Sought is a crystal among 10 crystals that contain yttrium whose mean nearest-neighbour distance is 2.31 Å (within 0.05 Å). Candidates are calculated one after the other with r2SCAN, using VASP 6.6.1. The table below gives the known mean atomic mass of every candidate.

```
candidate             mean atomic mass (u)
YAl3B2N6 (Cm)                           23
YPt (Pnma)                             142
YScGa4N6 (Cm)                           41
YNiBi (half-Heusler)                   119
YGa2InN4 (I-4)                          50
YCuO2 (P6_3/mmc)                        46
Y2AlN3 (C2/m)                           41
LuYSi2O7 (C2/c)                         39
YZr (WC type)                           90
RbYTiO4 (I4mm)                          41
```

Earlier results for crystals that contain yttrium show that those with a higher mean atomic mass mostly have a larger mean nearest-neighbour distance. This was used to guide the choice of candidates. The search is started with LuYSi2O7. Its mean nearest-neighbour distance is found to be 1.74 Å. The value lies below the target, and a candidate with a higher mean atomic mass is taken: YGa2InN4 (50 u), which gives 2.03 Å. With the result below the target, YZr is calculated next, as its mean atomic mass of 90 u is higher. This yields 3.34 Å. Search outcome: no match. According to the guiding rule and the values computed so far, the wanted crystal should have a mean atomic mass in the range 50 u to 90 u. No candidate left untested falls within this range. The closest value, 2.03 Å, was given by YGa2InN4.